Searching crystals of space group F-43m that contain nitrogen for a target formation energy

The question here is which of 8 crystals of space group F-43m that contain nitrogen has a formation energy of −0.70 eV/atom, within 0.04 eV/atom. We calculate the formation energy one candidate at a time, with PET-OMAD-S in UPET.

Earlier calculations give the volume per atom of all candidates, collected in the following table.

```
candidate,volume per atom (Å³)
Hf5GeN8,12.49
Si5CN8,7.75
ZrSi5N8,9.23
ZnSnN2,13.53
GeSn5N8,12.64
TiSn5N8,12.80
ZrSn5N8,13.26
Si5PbN8,9.34
```

Among crystals of space group F-43m that contain nitrogen, a larger volume per atom has mostly gone with a higher formation energy in earlier results, and the search uses this to choose candidates.

The first candidate is GeSn5N8, and its formation energy comes out at 0.06 eV/atom.

Above target. Going to a smaller volume per atom, we calculate Si5PbN8 (9.34 Å³) and get −0.70 eV/atom.

This crystal meets the target within the tolerance. The search took two runs in total.